We want to find the pressure at which the density of CoSi2 (fluorite) comes to 5.17 g/cm³, to within 0.01 g/cm³, using AM05 calculations in VASP 6.6.1. Only the settings 0, 2, 4 and 8 GPa are available for runs.

The first run, at 4 GPa, gives 5.23 g/cm³. Our current value was too high. Physics helps here: pressure raises the density. That fixes the side of the next setting, 0 GPa, and the run there gave 5.13 g/cm³. A straight line through the last two runs reaches the target at about 1.6 GPa. The nearest setting available is 2 GPa, and it gives 5.18 g/cm³. That result falls inside the tolerance, and the search ends after three runs.